**Matching a set formation energy among crystals that contain niobium**

Using PET-OMAD-S in UPET, candidates from 14 crystals that contain niobium are calculated in turn to find a formation energy of -0.483 eV/atom, within 0.050 eV/atom.

Volume per atom of each candidate, from earlier calculations:

```
candidate     structure  volume per atom (Å³)
HfTi2Ta2NbN6       Pmm2                10.292
Nb2RuN3           P-62m                10.234
NbP           rock salt                15.923
Nb3V2N5            Amm2                 9.789
TiNb3N4           Pm-3m                10.272
NbMo               R-3m                16.813
YNb6Sn6          P6/mmm                20.802
NbAlWN3           P-62m                10.619
Ti2NbMoSi4         Pmm2                14.658
ZrNbC2           P4/mmm                11.790
NbAg3Se4           Ima2                24.635
Ti2Ta2NbSi5         R3m                16.306
TaNb3             Fm-3m                17.585
NbW2             I4/mmm                16.281
```

Among crystals that contain niobium, a larger volume per atom has mostly gone with a higher formation energy in earlier results, so that guides which candidate to try.

First candidate: Nb3V2N5, with a formation energy of -1.318 eV/atom. To raise the result, the next crystal has a larger volume per atom: Ti2Ta2NbSi5, at 16.306 Å³. Its calculation gives -0.312 eV/atom. A linear estimate from the last two results points to a volume per atom near 15.198 Å³. The closest remaining candidate is Ti2NbMoSi4, at 14.658 Å³, which gives -0.487 eV/atom. The search ends here, with this crystal as the answer.